Choice of strain along [110] under uniaxial stress for a target Fermi velocity in BaHfZn2 (P4/mmm)

We look for the strain along [110] under uniaxial stress at which BaHfZn2 (P4/mmm) has a Fermi velocity of 4.094 ×10⁵ m/s, within 0.005 ×10⁵ m/s. The runs use PBEsol in the unnamed plane-wave code. Only the following settings are available for calculation: -2, -1, 0 and +1 %.

The first run, at 0 %, gives 4.080 ×10⁵ m/s. The value lies below the target. With only one run, the direction is unknown, so +1 % is tried next. It yields 4.058 ×10⁵ m/s.

From the last two runs, a straight line puts the target near -0.6 %. Taking the closest setting, -1 %, gives 4.105 ×10⁵ m/s. Between -1 % and 0 % there is no further setting, and the target 4.094 ×10⁵ m/s falls between their results. Neither is within the tolerance. The best available setting is -1 %, which gives 4.105 ×10⁵ m/s. Interpolating linearly gives an estimate of about -0.6 %.